# Setting the density of Al (fcc) by adjusting the share of Al replaced by Ti

Here I determine the share of Al replaced by Ti at which Al (fcc) reaches a density of 4.493 g/cm³, within 0.090 g/cm³, by calculation with EAM in LAMMPS 22 Jul 2025. For the calculations, I am limited to 0, 25, 50, 75 and 100 %.

My first calculation is at 0 %, and the result is 2.698 g/cm³.

Starting from the extreme setting gave a value that is too low, so I move inward to 25 %. The result is 3.219 g/cm³.

From the last two points, a straight line gives roughly 86 %. The closest setting I can use is 75 %, and it gives 4.143 g/cm³.

A linear estimate from the last two runs puts the target at about 94 %. I use the nearest setting, 100 %, and obtain 4.454 g/cm³.

This satisfies the tolerance, so no further run is needed.